### Choice of the biaxial strain in the (001) plane for a wanted strain normal to the plane in AlAs (zinc blende)

The strain normal to the plane of AlAs (zinc blende) is to be brought to 0.74 %, within 0.10 %. The required biaxial strain in the (001) plane is found by runs with PBE, done in VASP. No settings other than -1.5, -0.75, +0.75 and +1.5 % can be used for the runs.

The starting point is +1.5 %. There, -1.44 % is found.
-0.75 % is chosen next. The reason is that the current value is too low and a crystal that is stretched in a plane usually gets thinner across it. The run at -0.75 % gives 0.70 %.
This is within the tolerance, and the search ends.